We want to find, among 9 crystals that contain ruthenium, a crystal with a density of states near the Fermi level of 1.45 states/eV per atom, allowing 0.04 states/eV per atom either way. The density of states near the Fermi level is calculated for one candidate after another with PBEsol in VASP. Before these calculations, the crystal structures had been relaxed with a different method, PBE.

Here is the mean atomic mass of each candidate, known before the search begins.

```
candidate           mean atomic mass (u)
Fe3RuN (C2)                        56.52
SrCaRu2O6 (I-42m)                  42.58
RuBC (P-6m2)                       41.30
Ba2TiRuO6 (P4/mmm)                 51.96
ZrNb2Ru2N5 (Imm2)                  54.92
Ni2Ru3 (P-3m1)                     84.12
Co5NiRu (Cm)                       64.92
Sr2RuSnO6 (C2/m)                   49.10
GaNi2Ru (Heusler)                  72.04
```

When we look at earlier results for crystals that contain ruthenium, a higher mean atomic mass tends to go with a higher density of states near the Fermi level. That gives us a sensible way to choose. The first candidate is RuBC, and its density of states near the Fermi level comes out as 0.83 states/eV per atom. To bring the value up toward the target, we try Co5NiRu, with a higher mean atomic mass of 64.92 u. The result is 1.46 states/eV per atom. This is within the tolerance of the target, so this crystal is the one we were looking for.